# Identification of a crystal with a prescribed bulk modulus among crystals that contain aluminium

Which of 9 crystals that contain aluminium has a bulk modulus of 56.8 GPa, to within 4.0 GPa, is determined by calculating one candidate after another with MACE-MPA-0 in MACE. The following table lists the formation energy of the candidates as determined in earlier calculations.

| candidate | formation energy (eV/atom) |
|---|---|
| AlGa4In3Sb8 (P3m1) | -0.142 |
| Al3NiCuPt (Amm2) | -0.505 |
| TiAl3N4 (Pm) | -1.395 |
| TiAlNiCu (F-43m) | -0.471 |
| Al6AsPN4 (Cm) | -1.004 |
| AlCuTe2 (R3m) | -0.306 |
| AlGaBiSb (R3m) | -0.059 |
| AlGa5BiAs5 (P3m1) | -0.286 |
| Al4Ga3As3P4 (R3m) | -0.487 |

Candidates were chosen with reference to earlier results for crystals that contain aluminium, which show that a higher formation energy mostly goes with a lower bulk modulus.

1. For Al3NiCuPt, the first candidate, the bulk modulus is calculated to be 144.7 GPa.
2. A crystal with a higher formation energy is required because the result lies above the target. AlGaBiSb, with a formation energy of -0.059 eV/atom, is calculated next and gives 49.8 GPa.
3. Assuming a linear relation between the last two points, the target corresponds to a formation energy of roughly -0.092 eV/atom. Among the candidates left, AlGa4In3Sb8 is closest at -0.142 eV/atom, and it yields 46.0 GPa.
4. Against the expected tendency, AlGa4In3Sb8 gives a value further from the target, so the formation energy cannot be the sole criterion. Further calculations are performed. Since the value is too low, the search moves to a lower formation energy. For AlGa5BiAs5, with -0.286 eV/atom, 57.6 GPa is obtained.

This crystal is thus the one sought, and no further candidates were calculated. In total, four runs were made.